# Setting the density of states near the Fermi level of BaPd2Sb2 (P4/mmm) through the biaxial strain in the (001) plane

For BaPd2Sb2 (P4/mmm), the aim is to find the biaxial strain in the (001) plane at which the density of states near the Fermi level becomes 0.450 states/eV per atom, within 0.009 states/eV per atom. This was done with LDA, using Elk. I should mention that the geometries were relaxed with PBEsol before these calculations were done. I should say that runs are possible at -2, -1, 0, +1 and +2 % and at nothing in between.

I started at 0 %, which gave 0.404 states/eV per atom. That is too low, and from one run alone it isn't clear which way to go, so the second run was at +2 %. It gave 0.359 states/eV per atom. A straight line through the last two runs reaches the target at about -2.0 %. The nearest setting available is -2 %, which gave 0.532 states/eV per atom. The target is between what -2 % and 0 % gave, so I chose -1 % in between. That gave 0.454 states/eV per atom. This result is close enough to 0.450 states/eV per atom, so no further runs are needed. The search took four runs in total.